The electron affinity is to be calculated, candidate by candidate, for 8 sheets that contain iodine until one matches 4.0 eV within 0.1 eV. All runs use LDA in SIESTA 5.4.2.

The table lists the band gap for every candidate, taken from previous calculations.

```
candidate                            form  band gap (eV)
MgI2                         single layer           3.55
CdI2          parallel, I over a deeper I           2.32
MgIBr                        single layer           3.69
PbI2       turned 180°, I over a deeper I           2.36
LiIO4                        single layer           2.03
KI                           single layer           4.51
RbI                          single layer           4.31
CuI                          single layer           2.51
```

Among sheets that contain iodine, previous calculations indicate that those with a larger band gap tend to have a smaller electron affinity. The search uses this trend.

1. We start with PbI2, which gives 3.7 eV.
2. This is too low, so a crystal with a smaller band gap follows: CdI2, with 2.32 eV. It gives 4.0 eV.

The search concludes with this crystal, which matches the target.